### The band gap of Al3Ga3Sb4As2 (Cm) as a function of biaxial strain in the (100) plane

Calculations with MS2 in VASP 6.6.1 are used to answer one question: at which biaxial strain in the (100) plane does Al3Ga3Sb4As2 (Cm) reach a band gap of 0.46 eV, within 0.01 eV? A different method, r2SCAN, was used to relax the structures first. The available settings are limited to -2.4, -1.6, -0.8 and 0 %. Other settings cannot be computed.

The first run, at 0 %, gives 0.72 eV.

The first setting tried was the outermost one available. The value it produced was too high. Only one direction is left open. The next run uses -0.8 % and returns 0.65 eV.

Drawing a straight line through the last two results, we expect the target near -2.97 %. We run at -2.4 %, the closest setting available, and obtain 0.45 eV.

That value is near enough to the target, so we stop after three runs.